Goal: a Young's modulus of 88 GPa, within 6 GPa, among 12 crystals of two elements. Method: rev-vdW-DF2 in Quantum ESPRESSO, applied to one candidate after another.

Earlier calculations give the volume per atom of each candidate. The table lists these values.

| candidate | structure | volume per atom (Å³) |
|---|---|---|
| TlI | rock salt | 42.72 |
| CdO | rock salt | 13.34 |
| WSe2 | R3m | 20.66 |
| GeS | Pnma | 20.91 |
| SiSe2 | CdI2 type | 21.79 |
| SiS2 | Ibam | 24.29 |
| WS2 | Pa-3 | 17.10 |
| BN | wurtzite | 5.95 |
| TlCl | Cmcm | 30.53 |
| ZnO | P4_2/mnm | 12.59 |
| SiH | P-3m1 | 16.30 |
| AlN | P-6m2 | 11.92 |

We know something from earlier results. In crystals of two elements, the Young's modulus is mostly lower when the volume per atom is larger. The search uses this.

We start with BN. The result is 859 GPa.

The last result is too high. So the next candidate has a larger volume per atom: TlCl, at 30.53 Å³. It gives 18 GPa.

Drawing a straight line through the last two results gives about 28.48 Å³ for the volume per atom. Of those left, SiS2 (24.29 Å³) is nearest: 20 GPa.

The result is too low. SiSe2 has a smaller volume per atom, namely 21.79 Å³. It comes out at 63 GPa.

The linear estimate from the last two results is a volume per atom of about 20.34 Å³. Among the remaining candidates, WSe2 is nearest, with 20.66 Å³. The result is 85 GPa.

This crystal is the one sought. The search took five runs.